**Which of the crystals of space group P4/mmm has the desired effective electron mass?**

Here, 14 crystals of space group P4/mmm are candidates for an effective electron mass of 0.41 mₑ, with a tolerance of 0.01 mₑ. Their effective electron masses are calculated singly with PBEsol, run in GPAW, until one fits.

Each candidate's band gap is known from earlier work of this kind and is shown in the following table.

| candidate | band gap (eV) |
|---|---|
| CsTlF2 | 2.9 |
| CsRbBr2 | 4.1 |
| Ag4Cl3F | 0.5 |
| NaYSn2O6 | 1.6 |
| Cs2SnPbBrCl5 | 0.8 |
| RbNaMg2F6 | 6.5 |
| Li6BiAs | 0.5 |
| Mg2TiSnO6 | 1.1 |
| Rb2SnPbF6 | 1.9 |
| CaHfAl2O6 | 2.2 |
| NaZr2BiO6 | 1.9 |
| HfSnSO2 | 0.6 |
| Sr3ZrHf2O9 | 3.5 |
| RbPbI2Br | 1.1 |

Among crystals of space group P4/mmm, previous calculations indicate that a larger band gap usually goes with a larger effective electron mass. This trend informs which candidate to examine next.

Beginning with Mg2TiSnO6, the effective electron mass is found to be 0.29 mₑ.

Since the value is too low, the next candidate should have a larger band gap. CaHfAl2O6, with 2.2 eV, gives 0.56 mₑ.

A linear estimate from the last two results gives a band gap of about 1.6 eV. NaYSn2O6 is nearest among those left. Its band gap is 1.6 eV, and it gives 0.23 mₑ.

The last result lies below the target, which points to a crystal with a larger band gap. Rb2SnPbF6, at 1.9 eV, produces 0.41 mₑ.

This crystal fulfils the requirement, and no further candidates need to be examined.